Screening crystals with the bcc structure by their elastic constant C12

The task is to find, among 15 crystals with the bcc structure, a crystal whose elastic constant C12 is 216.90 GPa, allowing a deviation of 8.00 GPa. We calculate the candidates one after another with SevenNet-0 in SevenNet.

For each candidate, the volume per atom is known from earlier calculations and is shown below.

```
candidate  volume per atom (Å³)
Fe                        11.52
Ca                        41.56
Nb                        18.29
K                         75.75
Mn                        11.03
Sc                        24.83
Ta                        18.30
Ba                        59.52
Mg                        22.79
Mo                        15.89
Sb                        27.09
Au                        18.27
Ag                        18.10
Bi                        31.79
Li                        20.14
```

Earlier results for crystals with the bcc structure show that those with a larger volume per atom mostly have a lower elastic constant C12. We use this trend to guide our choice.

1. We begin with Nb. Its elastic constant C12 comes out as 156.66 GPa.
2. The result lies below the target. We therefore turn to Mn, which has a smaller volume per atom of 11.03 Å³, and obtain 219.45 GPa.

With this result we have found the crystal we were looking for, and no further candidates need to be examined.